# Search over biaxial strain in the (110) plane for a target strain normal to the plane of AlB3N4 (P-4m2)

At which biaxial strain in the (110) plane does the strain normal to the plane of AlB3N4 (P-4m2) come to −2.23 %, to within 0.20 %? Calculations with LDA in VASP are used to find out. Settings other than -3, -1.5, +1.5 and +3 % cannot be run.

At −1.5 %, the calculated value is 1.03 %. Given that the present value is too high and that a crystal that is stretched in a plane usually gets thinner across it, the appropriate next setting is +3 %. It gives −2.14 %. This meets the target of −2.23 % within the tolerance, and the search stops here.